# On the pressure required for a given minimum optical phonon frequency of YSc2N3 (Immm)

For YSc2N3 (Immm), the pressure is sought at which the minimum optical phonon frequency equals 198.90 cm⁻¹ within a tolerance of 1.00 cm⁻¹. The calculations are done with PET-OMAD-S in UPET. Calculations can be carried out only at the following settings: 0, 2, 4, 6 and 8 GPa.

Starting at 6 GPa, the calculation gives 202.95 cm⁻¹.

This exceeds the target. To learn which way to go, a second run is made at 4 GPa, which gives 198.78 cm⁻¹. This is within the tolerance, and the search ends here.